We sought the strain along [100] under uniaxial stress at which the volume per atom of Sr2ZrHfN4 (C2/m) reaches 14.720 Å³, within 0.020 Å³, using PET-OMat-S calculations in UPET. Runs are available at 0, +1.5, +3 and +4.5 % and at no other settings.

Starting at +3 %, we obtain 14.877 Å³. Given that stretching a crystal usually gives it more volume, and that the value found so far is too high, the search continues at +1.5 %. The result there is 14.733 Å³. This lies within the tolerance, and the search ends here.